## Searching crystals that contain indium for a wanted band gap

We have 13 crystals that contain indium. We want one with a band gap of 0.70 eV, give or take 0.08 eV. Each candidate is calculated in turn with r2SCAN in GPAW. The atomic positions and cells had already been relaxed with LDA.

The candidates and their known mean atomic mass:

| candidate | mean atomic mass (u) |
|---|---|
| GaInN2 (P-4m2) | 53.1 |
| InAlN2 (R3m) | 42.5 |
| AlGa6InAs6P2 (Cm) | 67.0 |
| YSc2InN4 (Pmm2) | 43.7 |
| AlGaIn4N6 (P3m1) | 53.3 |
| ScInSe3 (P6_3/mmc) | 79.3 |
| In3AsPN (P3m1) | 77.4 |
| YInCu4 (F-43m) | 76.3 |
| ScAl2InN4 (P3m1) | 33.7 |
| InSb (wurtzite) | 118.3 |
| InTlTe2 (I4/mcm) | 143.6 |
| InBAs2 (R3m) | 68.9 |
| Al3InN4 (Pm-3m) | 31.5 |

Earlier results on crystals that contain indium help here. Where the mean atomic mass is higher, the band gap is mostly smaller. The next candidate is chosen on this basis.

Starting with InAlN2, we obtain 1.32 eV.

Too high. The next choice is AlGa6InAs6P2, whose mean atomic mass is higher, at 67.0 u. Its result is 1.23 eV.

Above the target, so we move to a higher mean atomic mass. ScInSe3 (79.3 u) yields 0.71 eV.

This is the crystal we wanted. No further candidates are needed.